### Finding the share of Te replaced by Se that gives CdHgTeS (P3m1) a chosen lattice parameter c

For CdHgTeS (P3m1), the question is which share of Te replaced by Se gives a lattice parameter c of 6.8685 Å within 0.0100 Å. It is answered with Stillinger-Weber calculations, run in LAMMPS. Runs are possible at 0, 33.3, 66.7 and 100 %, and not at any setting in between.

The first run, at 0 %, gives 7.0887 Å.
The first run used a setting at one end of the available range, and its result was too high. Only settings on one side of it remain, so the next run uses 66.7 %, which gives 6.9282 Å.
The last two results, joined by a straight line, reach the target at about 92 %. A run at 100 %, the nearest setting, gives 6.8628 Å.
This meets the target of 6.8685 Å within the tolerance, and no further runs are needed.